Screening chlorine-doped crystals for a specified substitution energy

Using PBEsol in VASP 6.6.1, we calculate the substitution energy of 9 chlorine-doped crystals one after the other until one reaches 1.775 eV within 0.080 eV.

Earlier calculations give the distance to the site's neighbours of each candidate, as the following table lists.

| candidate | crystal structure | defect | mean distance to neighbours (Å) |
|---|---|---|---|
| Mg4TeSe3 | P-43m | Cl-doped, cell of 32 atoms | 2.647 |
| PbSe | rock salt | Cl-doped, cell of 32 atoms | 3.135 |
| MgZnCd3Te5 | R3m | Cl-doped, cell of 30 atoms | 2.802 |
| PdS | NiAs type | Cl-doped, +2% biaxial strain in the (0001) plane, cell of 36 atoms | 2.672 |
| Ca6Pb2SeN | Fm-3m | Cl-doped, cell of 40 atoms | 2.756 |
| NiTeSe | P3m1 | Cl-doped, cell of 27 atoms | 2.400 |
| Cd3HgTe4 | P-43m | Cl-doped, cell of 32 atoms | 2.947 |
| ZnS | zinc blende | Cl-doped, cell of 32 atoms | 2.542 |
| ZrTi3O8 | Cm | Cl-doped, cell of 36 atoms | 2.440 |

The choice of the next candidate follows a trend seen in earlier results for chlorine-doped crystals: a larger distance to the site's neighbours mostly comes with a lower substitution energy.

1. The first candidate is Cl-doped Mg4TeSe3, and its substitution energy comes out as 0.870 eV.
2. The value lies below the target. We therefore choose Cl-doped ZrTi3O8, with a smaller distance to the site's neighbours of 2.440 Å, and obtain 3.016 eV.
3. The last two results, joined by a straight line, point to a distance to the site's neighbours of about 2.560 Å. Of the candidates left, Cl-doped ZnS (2.542 Å) comes closest, and its calculation returns 1.741 eV.

The crystal therefore satisfies the condition, and the search stops here.